# Search for the biaxial strain in the (100) plane that gives TiTa (P4/nmm) a target volume per atom

At which biaxial strain in the (100) plane does TiTa (P4/nmm) have a volume per atom of 17.390 Å³? A deviation of up to 0.040 Å³ is accepted. The search uses PBEsol calculations run in VASP 6.6.1. Runs are possible only at the following settings: -3, -1.5, 0, +1.5 and +3 %.

The first setting is 0 %. It yields 17.108 Å³. Status: the value is too low. Known relation: stretching a crystal usually gives it more volume. Next setting: +3 %. Result: 17.501 Å³. By a straight line through the last two points, the target lies near +2.2 %. +1.5 % is the nearest setting available. It yields 17.320 Å³. The search ends without a match. The target, 17.390 Å³, falls between the results for +1.5 % and +3 %. These two settings are adjacent. Neither lies within the tolerance. The best result is 17.320 Å³, obtained with +1.5 %. Interpolating linearly gives about +2.1 %.